## Setting the mean nearest-neighbour distance of ZrTaNb2N4 (R-3m) by varying the pressure

We look for the pressure that brings the mean nearest-neighbour distance of ZrTaNb2N4 (R-3m) to 2.1830 Å, allowing a tolerance of 0.0010 Å. The calculations use PBEsol in Quantum ESPRESSO. Since calculations could be done at 0, 4, 8 and 12 GPa only, the question must be answered among these values.

The search opens with a run at 0 GPa, which gives 2.1917 Å. The value so far is too high. Since pressure usually brings the atoms closer together, the next setting to try is 8 GPa, which gives 2.1753 Å. Drawing a straight line through the last two results, we expect the target near 4.2 GPa. We therefore run at 4 GPa, the closest available setting, and obtain 2.1833 Å. This lies within the tolerance, so 2.1830 Å counts as reached after three runs in total.